The aim was to find, among 9 crystals of space group C222, a crystal whose minimum direct gap equals 2.3 eV to within 0.2 eV. Each candidate was calculated in turn using WC in SIESTA 5.4.2. For reference, the previously calculated mean nearest-neighbour distance of each candidate is given in the table.

```
candidate  mean nearest-neighbour distance (Å)
GeC2O6                                    1.44
Zr3HfO8                                   2.06
HfTi3O8                                   1.94
Zr2HfGeS8                                 2.46
Si2GeO6                                   1.64
HfSi2O6                                   1.66
In6AsP5                                   2.57
Ga6AsP5                                   2.38
Al6AsP5                                   2.39
```

The selection relied on a trend seen in earlier results for crystals of space group C222, in which a larger mean nearest-neighbour distance usually accompanies a smaller minimum direct gap.

For the first candidate, In6AsP5, the calculation gave 0.4 eV. Since the value was too low, HfTi3O8 was calculated next, its mean nearest-neighbour distance of 1.94 Å being smaller. The result was 2.2 eV. This crystal thus satisfies the target of 2.3 eV and concludes the search.